The task is to find the strain along [001] under uniaxial stress at which Cs2MnS2 (Ibam) has a uniaxial stress of 0.282 GPa, to within 0.060 GPa. The calculations use PET-OMat-S+D3(BJ) in UPET 0.3.1. Only the following settings are available for runs: -1.5, -0.75, +0.75 and +1.5 %.

Starting at -1.5 %, we find -0.675 GPa. Here more stretching needs more tensile stress. With the value so far too low, that places the next run at +0.75 %, and the result there is 0.303 GPa.

We have reached the target of 0.282 GPa within the tolerance, which ends the search. For the exact value of 0.282 GPa, interpolation between the runs gives a setting of about +0.702 %.